### Looking through crystals of three elements for a given density

Which of 11 crystals of three elements has a density of 7.31 g/cm³, within 0.20 g/cm³? We calculate the density for one candidate at a time with LDA in Quantum ESPRESSO. Each candidate comes with a known mean atomic mass, as listed below.

| candidate | structure | mean atomic mass (u) |
|---|---|---|
| ZrTi4N5 | I4/mmm | 35.27 |
| HfTeS | F-43m | 112.72 |
| ZrHfBe10 | P6/mmm | 29.99 |
| ZrHfSi2 | Pmmm | 81.47 |
| LiNbO3 | R3c | 29.57 |
| NaTlO2 | R-3m | 64.84 |
| Hg3Te2S | P3m1 | 148.17 |
| LiPbH3 | cubic perovskite | 43.43 |
| BaClF | half-Heusler | 63.93 |
| Zn4TeSe3 | P-43m | 78.25 |
| Sr2ClF3 | Pn-3m | 44.61 |

Within crystals of three elements, earlier results show the mean atomic masses and densities mostly rising together, with a higher mean atomic mass usually meaning a higher density. This is what guides our choice.

Starting with ZrHfSi2, we get 8.05 g/cm³.

The result is above the target, so we pick a crystal with a lower mean atomic mass. NaTlO2, at 64.84 u, gives 8.32 g/cm³.

With NaTlO2, the result went away from the target, contrary to the rule of thumb. Clearly the mean atomic mass is not the whole story, but we continue. To bring the result down, we choose LiPbH3, whose mean atomic mass is lower at 43.43 u. The calculation gives 7.18 g/cm³.

So this is the crystal in question, and no further candidates need to be checked.